A search over pressure for a chosen mean nearest-neighbour distance of Al2CuAuSe4 (I-4)

This search concerned the pressure needed for Al2CuAuSe4 (I-4) to reach a mean nearest-neighbour distance of 2.414 Å, within 0.002 Å. The mean nearest-neighbour distance was calculated with MACE-MPA-0, using MACE. Only the settings 0, 1, 2 and 4 GPa were available for the runs.

The first value obtained, at 0 GPa, was 2.457 Å. The result up to this point had been too high. As pressure usually brings the atoms closer together, 2 GPa lay on the side that should correct this, and it gave 2.434 Å.

A linear estimate from the last two runs put the target at about 3.7 GPa, so the next run was made at the nearest available setting, 4 GPa. It gave 2.414 Å. The search was therefore finished, having reached 2.414 Å within the tolerance.